At which biaxial strain in the (001) plane does the volume per atom of CaTiO3 (I4/mcm) come to 11.328 Å³? The tolerance is 0.030 Å³. Runs are done with PET-MAD-S 1.6 in UPET 0.3.1. Calculations can be done for -2, -1, 0, +1 and +2 % and for no other settings.

At −2 %, the first calculation gives 10.877 Å³.

Current value: too low. Since stretching a crystal usually gives it more volume, the search moves toward 0 %. The run at 0 % gives 11.172 Å³.

Drawing a straight line through the two latest runs points to about +1.1 %. So the next run is at +1 %, which gives 11.326 Å³.

This lies within the tolerance. The search ends.